Using r2SCAN in VASP, I look for the biaxial strain in its plane at which the minimum optical phonon frequency of ZrS2 (single layer) equals 152 cm⁻¹, within 1 cm⁻¹. For this exercise, runs are possible at -1.5, -0.75, 0, +0.75 and +1.5 % only.

I start at 0 % and get 158 cm⁻¹.
This is too high, and one run does not tell me which way to go. So I make a second run at −1.5 %, which gives 162 cm⁻¹.
A straight line through the last two runs reaches the target at about +2.25 %. The nearest setting available is +1.5 %, and it gives 152 cm⁻¹.
With 152 cm⁻¹ at +1.5 %, I have reached 152 cm⁻¹ within the tolerance, after three runs.